The change in volume per atom of point defects in crystals that contain strontium and a search for a target value

This part looks for a crystal among 8 point defects in crystals that contain strontium whose change in volume per atom is -0.5 %, with a tolerance of 0.1 %. Candidates are calculated one after the other with WC, using SIESTA.

The distance to the site's neighbours of each candidate is already known from earlier calculations and is listed in the table below.

```
candidate  crystal structure                                                             defect  mean distance to neighbours (Å)
SrTiO3      cubic perovskite                                         Ba-doped, cell of 40 atoms                           2.7981
SrPd2            cubic Laves                                         Co-doped, cell of 24 atoms                           2.6281
Sr2NCl                  R-3m  C-doped, +1% biaxial strain in the (0001) plane, cell of 28 atoms                           2.6842
SrPd2As2              P4/mmm                                                             25% In                           2.7662
Sr2SbF                P4/mmm                                                            12.5% O                           2.4103
SrNi4O8                 R-3m                                                             25% Co                           1.8793
SrCdF4                  R-3m                                         Sc-doped, cell of 24 atoms                           2.1704
SrAg2Ge2              I4/mmm                                         Ba-doped, cell of 25 atoms                           3.4599
```

Earlier results for point defects in crystals that contain strontium show that those with a larger distance to the site's neighbours mostly also have a larger change in volume per atom. This was used to guide the choice of candidates.

1. The first calculation is for Sc-doped SrCdF4 and gives -2.0 %.
2. This is too low, so the next candidate has a larger distance to the site's neighbours: Sr2SbF with 12.5% O, with 2.4103 Å. It gives -0.5 %.

This is within the tolerance of the target, so this crystal is the one that was looked for.